Task: find the biaxial strain in the (001) plane that brings the density of SiGeSn2O8 (Pm) to 6.319 g/cm³ (tolerance 0.010 g/cm³). Method: rigid-ion Morse, program: LAMMPS 22 Jul 2025. The set of settings for which results can be obtained is limited to -1.5, -0.75, 0, +0.75 and +1.5 %.

First run: 0 %, result 6.219 g/cm³. The current result is too low. It is known that stretching a crystal usually lowers its density. The search therefore moves to -0.75 %, which yields 6.269 g/cm³. The linear estimate from the last two runs is about -1.50 %. The next run is at the nearest setting, -1.5 %, and gives 6.319 g/cm³. The tolerance is met, so no further run is needed.